How the biaxial strain in the (0001) plane sets the in-plane stress of PbSbAsO6 (P312)

Our aim is an in-plane stress of −7.070 GPa for PbSbAsO6 (P312), within 0.700 GPa, by choosing the biaxial strain in the (0001) plane. We find the right setting through PBEsol calculations done with GPAW 26.7.0. Keep in mind that runs are possible at -2.4, -1.2, +1.2 and +2.4 % and at no other settings.

We start with −1.2 % and obtain −3.633 GPa.

We know that more stretching needs more tensile stress. With the current value too high, this points to −2.4 % as the next setting, and the run there gives −7.426 GPa.

This value is close enough to the target, so the search is finished.

By interpolation between the runs, the exact value −7.070 GPa corresponds to about −2.29 %.